# Adjusting strain along [100] under uniaxial stress to reach a chosen volume per atom in KHF2 (I4/mcm)

The volume per atom of KHF2 (I4/mcm) should come to 14.34 Å³ (tolerance 0.01 Å³). The strain along [100] under uniaxial stress is varied, and each setting is calculated with MACE-MPA-0 in MACE 0.3.16. The available settings are -1.5, -0.75, 0, +0.75 and +1.5 %, and no others can be run.

At 0 % the result is 14.44 Å³.

Current value too high. As stretching a crystal usually gives it more volume, -0.75 % is the setting to try now. It gives 14.39 Å³.

A straight line through the last two runs reaches the target at about -1.50 %. The nearest available setting is -1.5 %, which gives 14.34 Å³.

This meets the target of 14.34 Å³. Search ends.